### Searching crystals that contain lanthanum for a target density of states near the Fermi level

The question here is which of 12 crystals that contain lanthanum has a density of states near the Fermi level of 1.336 states/eV per atom, to within 0.030 states/eV per atom. We calculate the density of states near the Fermi level for one candidate at a time with AM05 in Elk 10.4.9. Before these calculations, all structures had been relaxed using PBEsol. The table below gives the mean atomic mass of each candidate, which is already known.

| candidate | structure | mean atomic mass (u) |
|---|---|---|
| LaBi3 | Cu3Au type | 191.5 |
| LaGe3 | Cu3Au type | 89.2 |
| Li2LaIn | Heusler | 66.9 |
| LaS | rock salt | 85.5 |
| La2PtO4 | I4/mmm | 76.7 |
| LaZn5 | P6/mmm | 77.6 |
| LaZn | CsCl type | 102.1 |
| LaSe | rock salt | 108.9 |
| La3In | P6_3/mmc | 132.9 |
| LaTe | rock salt | 133.3 |
| LaPt5 | P6/mmm | 185.7 |
| LaCu5 | P6/mmm | 76.1 |

The choice is guided by earlier results for crystals that contain lanthanum, in which candidates with a higher mean atomic mass mostly have a higher density of states near the Fermi level.

The first candidate is LaZn, and its density of states near the Fermi level comes out as 1.019 states/eV per atom. The result is too low. Choosing a higher mean atomic mass, we take La3In, whose mean atomic mass is 132.9 u, and get 1.324 states/eV per atom. This is the crystal we were looking for, so the search ends here.